Selecting among crystals of space group P3m1 by minimum optical phonon frequency

Goal: a minimum optical phonon frequency of 21.9 cm⁻¹, within 3.0 cm⁻¹, among 11 crystals of space group P3m1. Candidates are calculated singly with PBE+D3(BJ) in SIESTA. Table: bulk modulus for each candidate, taken from earlier calculations.

```
candidate    bulk modulus (GPa)
MgSnN2                    111.7
MgZn3Te2S2                 54.1
CdHgTeSe                   46.2
ZnCdHgSe3                  52.6
Ga2InSbAs2                 52.7
Al2SbAs                    61.6
MgHg3Te2S2                 49.3
AlGa3In2Sb6                46.9
ZnHgS2                     64.2
ZnCdHgS3                   62.2
Mg2AsCl                    50.6
```

Guide for the search: in earlier results for crystals of space group P3m1, a higher bulk modulus mostly came with a higher minimum optical phonon frequency. Starting with Mg2AsCl, the minimum optical phonon frequency comes out as 85.8 cm⁻¹. The result is too high. With a lower bulk modulus of 46.2 GPa, CdHgTeSe is next and gives 17.4 cm⁻¹. A straight line through the last two points reaches the target at a bulk modulus near 46.5 GPa. Closest among the rest is AlGa3In2Sb6, with 46.9 GPa, giving 24.5 cm⁻¹. This is the crystal sought. It was found after three runs.